A worked search: matching a target density among crystals that contain niobium

We want to find, among 8 crystals that contain niobium, a crystal with a density of 5.75 g/cm³, allowing 0.20 g/cm³ either way. The density is calculated for one candidate after another with PBEsol in VASP 6.6.1. For every candidate, the mean atomic mass is already known. The table lists it.

| candidate | structure | mean atomic mass (u) |
|---|---|---|
| Nb6AlPt | P-4m2 | 97.4 |
| TaNbMo2 | Heusler | 116.4 |
| ZrHf2NbO8 | Cmmm | 55.8 |
| Na3TaNb2O9 | Cm | 38.6 |
| NbVO5 | P2/m | 32.0 |
| NbMn2RuO6 | R3 | 40.0 |
| TaNbW2Si8 | Cmm2 | 72.2 |
| TiNb2MoN4 | P2/m | 48.2 |

For crystals that contain niobium, earlier results suggest that a higher mean atomic mass usually goes with a higher density. This helps us decide which candidate to try.

The first candidate is Nb6AlPt, and its density comes out as 9.57 g/cm³. The result is above the target. Following the rule of thumb, we move to a lower mean atomic mass and choose ZrHf2NbO8 (55.8 u), which gives 7.53 g/cm³. To bring the value down toward the target, we try Na3TaNb2O9, with a lower mean atomic mass of 38.6 u. The result is 5.20 g/cm³. If the mean atomic mass and the result were linked by a straight line, the target would sit at about 42.7 u. We choose NbMn2RuO6, whose mean atomic mass of 40.0 u is closest, and get 6.13 g/cm³. The search is now finished, and it has not found the crystal we were after. From the rule behind the search and the values computed so far, the mean atomic mass should fall between 38.6 u and 40.0 u. Checking the remaining candidates shows that none of them is in this range. The nearest result came from NbMn2RuO6, at 6.13 g/cm³.